Here we search 13 crystals that contain niobium for a formation energy of −2.344 eV/atom within 0.100 eV/atom. We run PBEsol calculations in VASP 6.6.1, one candidate after the other. From earlier calculations we already know the mean nearest-neighbour distance of every candidate. These values are collected in the following table.

| candidate | structure | mean nearest-neighbour distance (Å) |
|---|---|---|
| BaSrNbPbO6 | Pmmm | 2.20 |
| Zr2HfTaNb4W4 | Pmm2 | 2.82 |
| TaNb2C3 | Amm2 | 2.25 |
| NbMnB2O6 | R-3 | 1.53 |
| NbV2CN2 | Immm | 2.07 |
| HfNbSnPbO6 | F-43m | 2.18 |
| Ti2NbCN2 | I4mm | 2.10 |
| HfTi2NbSi8 | Amm2 | 2.51 |
| NbMo2Se4 | C2/m | 2.54 |
| ZrHfNb2O8 | P2 | 2.00 |
| Na2TaNbO6 | Fm-3m | 2.13 |
| Ti2NbCo8W | Pmm2 | 2.44 |
| TaNbV2O8 | Pmm2 | 1.86 |

Earlier results for crystals that contain niobium show that those with a larger mean nearest-neighbour distance mostly have a higher formation energy. We use this to guide the choice. The search starts at NbMo2Se4, and the formation energy we obtain is −0.568 eV/atom. That is too high, so we turn to a crystal with a smaller mean nearest-neighbour distance: ZrHfNb2O8, with 2.00 Å. It gives −3.045 eV/atom. From the last two results, a straight line suggests a mean nearest-neighbour distance of roughly 2.15 Å. Among the candidates still open, Na2TaNbO6 is closest with 2.13 Å. It gives −2.648 eV/atom. Drawing a straight line through the two latest results, we expect the target at a mean nearest-neighbour distance of about 2.23 Å. We take TaNb2C3, at 2.25 Å, and obtain −0.225 eV/atom. The linear estimate gives a mean nearest-neighbour distance of about 2.15 Å. The nearest candidate left is HfNbSnPbO6, whose mean nearest-neighbour distance is 2.18 Å, and its result is −2.300 eV/atom. So this crystal fits the target within the tolerance, and we stop here.